## RbK2Mn2F7 (I4/mmm): finding the biaxial strain in the (001) plane that gives a chosen band gap

For RbK2Mn2F7 (I4/mmm), the band gap depends on the biaxial strain in the (001) plane. Runs with PBE in VASP 6.6.1 are used to find where it equals 1.641 eV, within 0.008 eV. Calculations can be run only at the settings 0, +0.5, +1 and +1.5 %.

A first calculation at +1 % gives 1.693 eV. The result lies above the target. A single run cannot reveal the trend, so the next run is at +0.5 %. The value there is 1.641 eV. The result falls within the tolerance around the target. The search is complete after two runs.